We want the pressure at which BeCdSi2P4 (I-4) has a maximum zone-centre phonon frequency without LO shift of 578 cm⁻¹, give or take 7 cm⁻¹, and find it with PBE in VASP. Any answer must be taken from the settings that can actually be run, which are 0, 4, 8, 12 and 16 GPa.

Starting at 0 GPa, the result is 510 cm⁻¹. The first setting tried sits at the edge of the range, and the result was too low. Only settings on one side are left to try. 4 GPa comes next and yields 544 cm⁻¹. From a straight line through the last two runs, the target should lie near 8.0 GPa. A run at 8 GPa, the nearest setting on offer, gives 576 cm⁻¹. That is close enough to the target of 578 cm⁻¹, and the search stops after three runs.